The search covers 11 films that contain aluminium and seeks an ionisation energy of 6.0 eV, within 0.1 eV. Each step is one rSCAN calculation in GPAW. All calculations use structures relaxed earlier with r2SCAN.

From earlier calculations, the candidates have the following band gaps:

```
candidate       crystal structure                     film  band gap (eV)
Al3As2N(110)                    –   12 Å, N at the surface           0.22
GaAlP2(11-20)                P3m1                    9.6 Å           2.01
ScAlN2(001)                     –   8 Å, Sc at the surface           0.77
GaAlN2(001)                     –   8 Å, Ga at the surface           1.28
AlN(001)                        –   8 Å, Al at the surface           3.80
Al3As2P(110)                    –   12 Å, P at the surface           1.36
Al2PN(11-20)                 P3m1                    8.6 Å           1.53
Al3SbAs2(110)                   –  12 Å, Sb at the surface           0.72
InAlN2(001)                     –   8 Å, In at the surface           0.30
AlAs(10-10)              wurtzite                    3.5 Å           2.88
AlGa3As3P(010)                 Cm                    9.9 Å           1.14
```

Guide: among films that contain aluminium, earlier results link a larger band gap with a higher ionisation energy in most cases. Starting with Al3As2N(110), the calculation gives 4.8 eV. Too low, so next a crystal with a larger band gap: AlGa3As3P(010), at 1.14 eV. It gives 5.5 eV. Drawing a straight line through the last two results gives a band gap of about 1.80 eV. The closest remaining crystal is GaAlP2(11-20), at 2.01 eV, with 5.9 eV. This matches the target of 6.0 eV, so this crystal is the one sought. The search ends after three runs.